This entry records a search over strain along [1-100] under uniaxial stress for WMoTe2Se2 (P-6m2). The target is a band gap of 1.125 eV, within 0.006 eV, and each run is an HSE06@PBE calculation in GPAW. Before these calculations I relaxed the structures with rVV10. The available runs cover 0, +0.75, +1.5 and +2.25 % and nothing in between.

The run at 0 % comes out at 1.161 eV.

My first run used a setting at one end of the available range, and the value came out too high. That left only the settings on one side. I ran +0.75 % next, and it gave 1.126 eV.

That is within the tolerance, so I ended the search here after two runs.